The task is to find, among 8 crystals that contain aluminium, a crystal with an elastic constant C12 of 35.8 GPa give or take 7.0 GPa. We work through the candidates one by one, using PBEsol in the unnamed code. For each candidate, the volume per atom is already known from earlier calculations. The values are collected in the following table.

| candidate | structure | volume per atom (Å³) |
|---|---|---|
| TiTaAl5W | P4/mmm | 15.6 |
| Al3BiAs2 | I-4m2 | 25.6 |
| AlAgHg2Se4 | I-42m | 26.4 |
| AlGa5As2P4 | P3m1 | 21.2 |
| AlMo | R-3m | 15.3 |
| Al2CdTe4 | P-42m | 31.6 |
| AlCu2Ag | F-43m | 13.5 |
| AlMo3 | Cu3Au type | 15.1 |

Earlier results for crystals that contain aluminium show that those with a larger volume per atom mostly have a lower elastic constant C12. We use this to guide the choice among the candidates.

Our first calculation is for AlMo, with a result of 202.6 GPa.

The result is above the target. We therefore move to a larger volume per atom and try AlAgHg2Se4 (26.4 Å³), which gives 50.0 GPa.

Too high. The next candidate should have a larger volume per atom, so we pick Al2CdTe4, with 31.6 Å³, and get 34.7 GPa.

This crystal matches the target of 35.8 GPa, so the search ends after three runs.